Which of these 11 crystals that contain carbon has a band gap of 3.5 eV, within 0.2 eV? We calculate the band gap one candidate at a time, using HSE06 in VASP.

Mean nearest-neighbour distance for each candidate, known from earlier calculations:

| candidate | structure | mean nearest-neighbour distance (Å) |
|---|---|---|
| AlIn2Si3C3N3 | P31m | 1.875 |
| ZnPCN | Fdd2 | 1.531 |
| CdCN2 | R-3m | 1.516 |
| Zn2P3C2N | Cc | 1.641 |
| GeCO4 | I-4 | 1.445 |
| TiTa3C4 | Pm-3m | 2.208 |
| GeSiC2 | P-4m2 | 1.911 |
| SiC | P3m1 | 1.881 |
| MgZn3C4N8 | C2 | 1.418 |
| SrCN2 | R-3m | 1.580 |
| SiC2N4 | Pn-3m | 1.267 |

The choice follows a trend seen in earlier results. For crystals that contain carbon, those with a larger mean nearest-neighbour distance mostly have a smaller band gap.

GeCO4 is calculated first and gives 6.9 eV.

The result is above target. We move to a larger mean nearest-neighbour distance and pick GeSiC2 (1.911 Å). Result: 2.3 eV.

The last two results, on a straight line, point to a mean nearest-neighbour distance of about 1.789 Å. AlIn2Si3C3N3 (1.875 Å) is nearest and gives 3.4 eV.

This crystal fits the target 3.5 eV. The search ends here, after three runs.